At which share of P replaced by N does the volume per atom of GaAlP2 (P-4m2) come to 10.55 Å³, within 0.50 Å³? We answer this with calculations using LDA in VASP. Calculations were possible only at 0, 25, 62.5, 75 and 100 %.

At 25 %, the first calculation gives 17.07 Å³. The value is above the target. With only one run we cannot tell which direction helps, so we try 62.5 % as well, which gives 13.55 Å³. A linear estimate from the last two runs puts the target near 94 %, so we run at 100 %, the closest setting available, and get 10.69 Å³. With this result inside the tolerance, we can stop the search.